# Matching the density of GaN (P6_3/mmc) to a target through the pressure

Using the unnamed code and rVV10, we sought the pressure at which the density of GaN (P6_3/mmc) comes to 4.88 g/cm³, with a tolerance of 0.03 g/cm³. No setting other than 0, 1.5, 3, 4.5 and 6 GPa can be run.

A first calculation at 0 GPa yields 4.35 g/cm³.

The value so far is too low. Since pressure raises the density, the next setting is 1.5 GPa, which gives 4.57 g/cm³.

A linear estimate from the last two runs puts the target at about 3.6 GPa, so we run the closest setting, 3 GPa, and get 4.74 g/cm³.

A straight line through the last two runs reaches the target near 4.2 GPa. The nearest available setting, 4.5 GPa, gives 4.89 g/cm³.

That matches 4.88 g/cm³ within tolerance, so the search stops here, after four runs.